The aim here is to find the biaxial strain in the (001) plane at which the mean nearest-neighbour distance of Mg2Pb3SeS4 (Imm2) reaches 2.757 Å within 0.001 Å, using PBEsol calculations in VASP 6.6.1. Runs are available at 0, +1, +2 and +3 % and at no other settings, which means the setting in question can only be one of these.

Starting at 0 %, the calculation gives 2.739 Å.

It is known that stretching a crystal usually moves its atoms apart. With the current value too low, this pointed the search toward +1 %, and the run there gave 2.744 Å.

From a straight line through the last two runs, the target should be reached at about +3.6 %. The next run is therefore made at +3 %, the nearest setting available, and gives 2.757 Å.

The result is within the tolerance of the target, which concludes the search.

Taken together, the runs described above are summarized below in the order of their execution.

| strain (%) | mean nearest-neighbour distance (Å) |
|---|---|
| 0 | 2.739 |
| 1 | 2.744 |
| 3 | 2.757 |